The task: among 14 crystals with the rock-salt structure, find one with a mean nearest-neighbour distance of 2.4608 Å, give or take 0.0300 Å. Each candidate is calculated separately with PBEsol, using VASP 6.6.1. The candidates and their known mean atomic mass are as follows.

```
candidate  mean atomic mass (u)
SnSb                     120.23
DyBi                     185.74
GeAs                      73.78
YP                        59.94
HgSe                     139.78
MnS                       43.50
WC                        97.93
CdSe                      95.69
HfSi                     103.29
HfGe                     125.56
HfC                       95.25
YS                        60.48
ErSb                     144.51
BaO                       76.66
```

To choose the next candidate, we use a trend from earlier results for crystals with the rock-salt structure: where the mean atomic mass is higher, the mean nearest-neighbour distance is mostly larger too. We start with BaO, which gives 2.7667 Å. Too high a result points to a lower mean atomic mass, and YP, at 59.94 u, is calculated next, yielding 2.8016 Å. So YP did not behave as the rule of thumb predicts. The mean atomic mass does not tell the whole story, but we continue the search. Since the result exceeds the target, the next candidate has a lower mean atomic mass. This is MnS (43.50 u), which gives 2.4750 Å. The result is close enough, so the search can stop here with this crystal.